At which strain along [100] under uniaxial stress does the mean nearest-neighbour distance of LiAuIr (Imma) come to 2.660 Å, within 0.002 Å? I tried to answer this with PBEsol calculations in VASP. Only the following settings could be computed: -3.6, -2.4, -1.2 and 0 %.

The first calculation, at 0 %, comes out at 2.677 Å.

So far the value was too high. It is well established that stretching a crystal usually moves its atoms apart, so the next setting to try was -1.2 %, and it gave 2.661 Å. This is within the tolerance, so the search is over.